SevenNet-l3i5 calculations with SevenNet locate the strain along [110] under uniaxial stress giving AlCo (CsCl type) a mean nearest-neighbour distance of 2.468 Å (tolerance 0.001 Å). Calculations are available only at 0, +0.75, +1.5 and +2.25 %.

Starting at 0 % gives 2.472 Å. The opening run at an extreme setting came out too high, which leaves settings on one side only. At +0.75 %, the value is 2.468 Å. The result lies within tolerance, so the search stops after two runs.